Our task is to find, among 12 crystals of three elements, a crystal whose volume per atom is 12.475 Å³, within 0.600 Å³. Each candidate is calculated in turn with PBE, using the unnamed plane-wave code. The following table gives the mean atomic mass of all candidates, known before the search begins.

\begin{tabular}{lrr}
\hline
candidate & structure & mean atomic mass (u) \\
\hline
AlGa4P5 & Imm2 & 46.1 \\
LiAl2Co & Heusler & 30.0 \\
Al4Ni3Ag & R-3m & 49.0 \\
KZnF3 & cubic perovskite & 32.3 \\
Zr3GeO8 & P2/m & 39.5 \\
Mg5Te2S3 & R3m & 47.3 \\
TiPtSn & half-Heusler & 120.6 \\
MgAgP & P-62m & 54.4 \\
Cd2Sb2O7 & C2/m & 52.8 \\
LaAl3Cu & I4mm & 56.7 \\
InPbI3 & Cmcm & 140.5 \\
NbV2O6 & P-3m1 & 32.3 \\
\hline
\end{tabular}

Among crystals of three elements, a higher mean atomic mass has mostly gone together with a larger volume per atom in earlier results, and this guides our choice.

The first candidate is MgAgP, and its volume per atom comes out as 17.758 Å³. The value lies above the target. Moving to a lower mean atomic mass, we calculate KZnF3, whose mean atomic mass is 32.3 u, and get 14.065 Å³. The result is above the target. We therefore try LiAl2Co, with a lower mean atomic mass of 30.0 u, and obtain 12.575 Å³. That is close enough to the target of 12.475 Å³, so this crystal is our answer.